**Screening crystals of three elements by effective hole mass**

Which of the 13 crystals of three elements has an effective hole mass of 2.078 mₑ, give or take 0.070 mₑ? I checked one candidate at a time with PBEsol calculations in VASP 6.6.1.

Here is the band gap for each candidate, taken from earlier calculations:

```
candidate          band gap (eV)
AlBAs2 (R3m)                0.34
LaNbO4 (Cmmm)               1.97
Hf2N2O (C2/c)               2.00
PtSn3S8 (R-3m)              0.89
CsCrS2 (R-3m)               0.64
HfZnN2 (I4_1/amd)           0.97
Li3GaO3 (R32)               2.11
Y5InN6 (P2/m)               0.56
Lu4S5O (C2)                 2.19
Si3SnC4 (Pmm2)              0.82
NaCrS2 (R-3m)               0.87
WSnO5 (C2)                  2.30
Ta2Te2Se9 (Fdd2)            0.35
```

Among crystals of three elements, a larger band gap has mostly gone with a larger effective hole mass in earlier results. That steered which candidate I picked next.

Starting with WSnO5, I got an effective hole mass of 2.990 mₑ. The value was above the target. Going to a smaller band gap meant LaNbO4, at 1.97 eV, which gave 1.308 mₑ. Drawing a straight line through the last two points suggests a band gap of roughly 2.12 eV. The closest remaining candidate is Li3GaO3, at 2.11 eV, which gave 2.116 mₑ. This one fits, and the search ended after three runs.